Our aim is a minimum direct gap of 0.273 eV for K3Sb (P6_3/mmc), within 0.020 eV, by choosing the pressure. We find the right setting through vdW-DF2 calculations done with SIESTA 5.4.2. Calculations can be run only at the settings 0, 1, 2 and 4 GPa.

At 4 GPa, the first calculation yields 0.610 eV. Too high at the first, end-of-range setting. That leaves settings on one side only. The next, 1 GPa, gives 0.393 eV. Fitting a straight line to the last two points, we expect the target at roughly -0.7 GPa. The closest available choice, 0 GPa, yields 0.278 eV. With this, the target of 0.273 eV is met within the tolerance, and we stop.

The table below lists all the runs described above, in the order in which they were carried out.

```
pressure (GPa)  minimum direct gap (eV)
4                                 0.610
1                                 0.393
0                                 0.278
```